The target is a bulk modulus of 60.4 GPa, within 2.0 GPa, among 12 crystals that contain cadmium. Each candidate's bulk modulus is calculated in turn with PBE+D3(BJ) in GPAW 26.7.0. The formation energy for each candidate, from earlier calculations:

```
candidate	formation energy (eV/atom)
ZnCdCl4 (C2/m)	-1.19
CaCdBr4 (C2/m)	-1.68
CdHgI4 (P-4m2)	-0.73
CaCdCl4 (C2/m)	-1.87
CdPbI4 (P2/m)	-0.90
Cd2AsI (P3m1)	-0.27
CdTe (zinc blende)	-0.35
CaCdI4 (C2/m)	-1.41
CdTe (wurtzite)	-0.35
CdS (wurtzite)	-0.70
CdS (rock salt)	-0.65
HfCdCl6 (R3)	-1.68
```

For crystals that contain cadmium, earlier results show a higher bulk modulus mostly in those with a higher formation energy. The search follows this. For CaCdBr4, the first candidate, the result is 17.4 GPa. The result is below the target, so I took CdS (rock salt), with a higher formation energy of -0.65 eV/atom. It gives 81.7 GPa. The last two results give a linear estimate of about -0.99 eV/atom for the formation energy. Among the remaining candidates, CdPbI4 is nearest at -0.90 eV/atom. It gives 15.4 GPa. A straight line through the last two results puts the target at a formation energy of about -0.73 eV/atom. Of those left, CdHgI4 comes nearest (-0.73 eV/atom), and it gives 13.8 GPa. Against the rule of thumb, CdHgI4 moved the value away from the target. The formation energy evidently does not decide alone. I continued from there. Since the value is too low, the next choice is CdS (wurtzite), whose formation energy is higher at -0.70 eV/atom. The result is 59.8 GPa. That meets the target of 60.4 GPa, and the search stops after five runs.